For MgZn2O3 (P3m1), the biaxial strain in the (0001) plane is to be found at which the density comes to 4.67 g/cm³ ± 0.01 g/cm³. Each setting is calculated with PET-MAD-S 1.6 in UPET. Calculations are available only at the following settings: -0.75, 0, +0.75 and +1.5 %.

A first calculation at 0 % returns 4.76 g/cm³.

So far the result is too high. It is known that stretching a crystal usually lowers its density. The search therefore continues with +1.5 %, and the calculation returns 4.68 g/cm³. This value satisfies the tolerance, so the protocol stops at this point.